Matching a wanted mean nearest-neighbour distance within crystals that contain gallium

Among 15 crystals that contain gallium, we look for one whose mean nearest-neighbour distance equals 2.01 Å, within 0.04 Å, calculating one candidate after another with PET-OMat-S in UPET 0.3.1.

The following table gives the mean atomic mass of the candidates, known before the search.

```
candidate	mean atomic mass (u)
Ga5InAs3P3 (Cm)	65.09
Al5GaAs3P3 (Pmm2)	43.53
Ga2InBi2P (I-4m2)	117.20
Ga2AsP (I-42d)	61.34
Sc2NbVGa4Sb4 (C222)	83.31
Al3GaSb4 (P3m1)	79.71
Al3GaB2N6 (P31m)	21.36
Al2GaN3 (Cmcm)	27.62
GaN (R-3m)	41.87
Ga2Co3Ge2 (Immm)	65.93
Sc2GaH9 (P-3m1)	14.06
YGa5N6 (C2/m)	43.46
Ga5In3N8 (P3m1)	50.32
LuMgGa3In3 (P-4m2)	94.11
Ga3In4BN8 (Pm)	49.46
```

Earlier results for crystals that contain gallium show that those with a higher mean atomic mass mostly have a larger mean nearest-neighbour distance. This guides the choice of the next candidate.

For the first candidate, Al3GaB2N6, the calculation yields a mean nearest-neighbour distance of 1.71 Å. Since the value is too low, the next choice is GaN, with a higher mean atomic mass of 41.87 u. The calculation returns 1.76 Å. This is too low, so the next candidate has a higher mean atomic mass: Ga2AsP, at 61.34 u. It gives 2.41 Å. From a straight line through the two latest points, the target lies at a mean atomic mass of about 49.36 u. Among the rest, Ga3In4BN8 with 49.46 u is closest. It returns 1.92 Å. Joining the last two results by a straight line gives a mean atomic mass of roughly 51.64 u. We take Ga5In3N8 (50.32 u), the nearest candidate left, and obtain 2.00 Å. This crystal matches the target of 2.01 Å, so no further candidate is needed.